# Biaxial strain in the (10-10) plane and the density of IrRu6 (P-3m1)

I wanted to know at which biaxial strain in the (10-10) plane the density of IrRu6 (P-3m1) reaches 13.257 g/cm³, within 0.030 g/cm³. I answered this with calculations using GFN1-xTB in tblite 0.8.0. My runs can be set up at -0.8, 0, +0.8 and +1.6 % and nowhere else.

I started at +1.6 %, which gives 13.000 g/cm³. So far the value is too low. Since stretching a crystal usually lowers its density, I moved to +0.8 %, which gives 13.156 g/cm³.

A straight line through the two latest runs points to about +0.28 %. The nearest available setting is 0 %, where I obtained 13.314 g/cm³. Neither 0 % nor +0.8 % gives a result within the tolerance, although 13.257 g/cm³ lies between the two, and no setting lies between them. I report 0 % as the closest, at 13.314 g/cm³. A straight line through both results meets 13.257 g/cm³ at about +0.29 %.